The task is to find the strain along [0001] under uniaxial stress that brings the Fermi velocity of TiMoC2 (R-3m) to 5.39 ×10⁵ m/s within 0.01 ×10⁵ m/s. To this end, calculations were performed with r2SCAN in VASP. It should be noted that results can be obtained only at -1.2, 0, +1.2 and +2.4 %.

The initial run was made at 0 % and produced 5.47 ×10⁵ m/s.
The value exceeds the target, but from one run it cannot be told which way to go. A second calculation at +2.4 % was carried out for this reason and yielded 5.30 ×10⁵ m/s.
A straight line through the last two runs reaches the target at about +1.1 %. The nearest available setting is +1.2 %, which gave 5.39 ×10⁵ m/s.
The result is within the tolerance, so no further runs are required.